### In search of the right biaxial strain in the (010) plane: the strain normal to the plane of V2ZnO6 (C2/m)

The aim here is to find the biaxial strain in the (010) plane at which V2ZnO6 (C2/m) attains a strain normal to the plane of -2.412 %, to within 0.200 %. The answer comes from calculations with PET-MAD-S 1.6, run in UPET 0.3.1. Calculations are available only at the following settings: -3, -1.5, +1.5 and +3 %.

A first calculation at +1.5 % yields -1.120 %. It is well established that a crystal that is stretched in a plane usually gets thinner across it. As the current result was too high, the setting +3 % was the sensible next choice, and it returned -2.337 %. This meets the target within the tolerance, and two runs were needed in all.